At which biaxial strain in the (0001) plane does Na2TaNbO6 (R3) have a band gap of 4.270 eV? Tolerance 0.004 eV. Runs use AM05 in VASP. Relaxation was done separately, with PBE. We can compute at -1.5, -0.75, 0, +0.75 and +1.5 % and at no other settings.

First calculation at 0 % gives 4.233 eV. Value too low so far. Direction unknown, so tried −1.5 %. Got 4.268 eV. This meets the target of 4.270 eV. Done after two runs.